# Finding a crystal with a wanted mean nearest-neighbour distance among crystals of two elements

Which of 15 crystals of two elements has a mean nearest-neighbour distance of 2.821 Å, within 0.030 Å? We compute the mean nearest-neighbour distance one candidate at a time with HSE06 in the unnamed code. Candidates and their mean atomic mass, known beforehand:

| candidate | mean atomic mass (u) |
|---|---|
| HgTe (zinc blende) | 164.1 |
| IrSn (P6/mmm) | 155.5 |
| In2Pt (I4/mcm) | 141.6 |
| MoP (P6_3/mmc) | 63.5 |
| AlAg2 (Cmcm) | 80.9 |
| NbW (Cmmm) | 138.4 |
| Ti3Mo2 (R-3m) | 67.1 |
| VRe (CsCl type) | 118.6 |
| SnO2 (rutile) | 50.2 |
| Ti5Ni3 (P4/mmm) | 51.9 |
| Ag5Sn (R32) | 109.7 |
| HfSi2 (Cmcm) | 78.2 |
| GeS2 (rutile) | 45.6 |
| V2C (CdI2 type) | 38.0 |
| VN (WC type) | 32.5 |

Following earlier results for crystals of two elements, in which a higher mean atomic mass mostly came with a larger mean nearest-neighbour distance, the choice is made accordingly.

For NbW, the first candidate, the result is 2.777 Å.

Below the target, hence IrSn next, whose mean atomic mass of 155.5 u is higher. Result: 2.719 Å.

The result for IrSn moved away from the target, against the rule of thumb, so the mean atomic mass is not all that counts. The search continues. Since the value is too low, we pick HgTe with its higher mean atomic mass (164.1 u) and obtain 2.842 Å.

HgTe reaches 2.842 Å, which meets the target.